## Dependence of the volume per atom of GeSn (zinc blende) on the biaxial strain in the (001) plane

The aim is to find the biaxial strain in the (001) plane at which the volume per atom of GeSn (zinc blende) reaches 28.952 Å³, within 0.090 Å³. Calculations with PBEsol in VASP are used to answer this. Calculations are available only at the settings -3, -1.5, 0, +1.5 and +3 %.

The initial run is made at 0 % and gives 28.553 Å³.

At this stage the value was too low. It is known that stretching a crystal usually gives it more volume. The search therefore turned to +1.5 %, and the result was 29.005 Å³.

Since this value is within the tolerance of the target value, no further runs are needed.

An interpolation between the calculated points places the exact value of 28.952 Å³ at roughly +1.32 %.